The target is a volume per atom of 12.18 Å³ for AuHO (Aem2), with a tolerance of 0.02 Å³. The biaxial strain in the (100) plane is varied between runs, each calculated with PBE+D3(BJ) in VASP. At settings other than -2.4, -1.6, -0.8 and 0 %, no runs could be done.

The search begins at 0 %, where the result is 12.55 Å³. The current result is too high, and stretching a crystal usually gives it more volume. This fixes the side on which the next setting is chosen. At −1.6 % the calculation gives 12.31 Å³. A linear estimate from the last two results places the target near −2.47 %. The run is made at −2.4 %, the closest available setting, and yields 12.19 Å³. The deviation from the target is now within the tolerance, and the search is concluded.